### Which of the films that contain vanadium reaches a target surface energy

Candidates from a set of 13 films that contain vanadium are calculated one at a time with PBEsol in the unnamed code, until one shows a surface energy of 1.12 J/m² within 0.10 J/m². The following table gives the mean nearest-neighbour distance of each candidate as obtained in earlier calculations.

```
candidate       crystal structure    film  mean nearest-neighbour distance (Å)
MgVO3(110)                   Cmcm  18.6 Å                                 1.80
NbVO5(010)                     Cm   9.2 Å                                 1.74
VB2(10-11)                 P6/mmm  11.7 Å                                 1.88
TiVSi2Ge2(110)               F222  10.3 Å                                 2.50
VCo2WSi2(010)              Pmc2_1  20.4 Å                                 2.32
VInO3(001)                   Pnma   7.8 Å                                 1.95
TiVGe2(100)                  Imm2   4.8 Å                                 2.49
VW3(010)                     Cmmm   4.4 Å                                 2.56
V2AlC(10-10)             P6_3/mmc   5.0 Å                                 2.14
VWO4(100)                    Cmmm   9.9 Å                                 1.88
V2SbTeS(010)               P2_1/m   8.3 Å                                 2.40
TaVO4(010)                   Cmmm  10.0 Å                                 1.94
ZrV2CN2(11-20)               P3m1   7.6 Å                                 1.96
```

For films that contain vanadium, earlier results link a larger mean nearest-neighbour distance to a higher surface energy in most cases, which directs the search.

A first calculation for TiVGe2(100) gives 1.79 J/m². This is too high, so we turn to a crystal with a smaller mean nearest-neighbour distance: VCo2WSi2(010), with 2.32 Å, gives 3.23 J/m². Here VCo2WSi2(010) breaks the expected trend, ending further from the target, and mean nearest-neighbour distance therefore cannot decide alone. The search continues. To bring the value down, we select NbVO5(010), whose mean nearest-neighbour distance of 1.74 Å is smaller, and obtain 0.64 J/m². To bring the value up, we select VB2(10-11), whose mean nearest-neighbour distance of 1.88 Å is larger, and obtain 2.45 J/m². A linear estimate from the last two points suggests a mean nearest-neighbour distance near 1.78 Å. The closest remaining candidate is MgVO3(110), at 1.80 Å, giving 1.19 J/m². This crystal meets the requirement, and no further candidates need checking.